Calculations with LDA in CP2K were used to find the biaxial strain in the (0001) plane at which the minimum direct gap of La2SO2 (P-3m1) is 3.46 eV, within 0.01 eV. Geometries come from an earlier relaxation with PBEsol. The setting can only take the values 0, +1.5, +3 and +4.5 %.

A first run at 0 % yields 3.31 eV. Too low at the extreme setting means the remaining settings are all on one side. The next run uses +1.5 % and returns 3.39 eV.

A straight line through the last two runs hits the target at about +2.8 %. The nearest available setting is +3 %, which gives 3.46 eV. That is within the tolerance of the target, so the search stops here after three runs.

Below is the complete record of runs, in chronological order.

```
strain (%)  minimum direct gap (eV)
0                              3.31
1.5                            3.39
3                              3.46
```